The task is to find the biaxial strain in the (111) plane that gives Rb (bcc) a mean nearest-neighbour distance of 4.7748 Å. The result may differ from the target by 0.0040 Å. Each run uses PBEsol in the unnamed plane-wave code. Runs can be carried out at 0, +0.8, +1.6 and +2.4 % and at no other settings.

The first setting tried is 0 %. The calculation gives 4.8262 Å.

With the starting setting at the edge of what is available and its result above the target, the search can only proceed in one direction. It moves to +1.6 %, where the calculation returns 4.7749 Å.

This is within the tolerance of the target. The search stops here.